Finding a suitable maximum zone-centre phonon frequency without LO shift among crystals that contain sodium

The aim is to find, among 13 crystals that contain sodium, a crystal with a maximum zone-centre phonon frequency without LO shift of 172.1 cm⁻¹, allowing 10.0 cm⁻¹. Calculations with PBE in GPAW are done for one candidate after another.

The table below lists the mean atomic mass of each candidate, which is already known.

| candidate | mean atomic mass (u) |
|---|---|
| Cs2NaYF6 (Fm-3m) | 49.17 |
| NaHg2 (P6/mmm) | 141.39 |
| NaPb (P4/mmm) | 115.09 |
| NaRuO2 (R-3m) | 39.01 |
| NaLiHg (P-6m2) | 76.84 |
| Na2MgSn (P6_3/mmc) | 47.25 |
| NaSb (P4/mmm) | 72.38 |
| NaBi (P4/mmm) | 115.98 |
| NaCuCl2 (P4/mmm) | 39.36 |
| CsNaTe (P4/nmm) | 94.50 |
| NaAs (P4/mmm) | 48.96 |
| NaLiS2 (P6_3/mmc) | 23.51 |
| Na3AsSe4 (P-42_1c) | 57.47 |

Among crystals that contain sodium, a higher mean atomic mass has mostly gone together with a lower maximum zone-centre phonon frequency without LO shift in earlier results, and the search makes use of this.

The first candidate is Na3AsSe4, and its maximum zone-centre phonon frequency without LO shift comes out as 293.2 cm⁻¹.

This is too high, so a crystal with a higher mean atomic mass is chosen next: CsNaTe, with a mean atomic mass of 94.50 u. It gives 178.4 cm⁻¹.

That crystal meets the target within the tolerance, so the search concludes here, having taken two runs.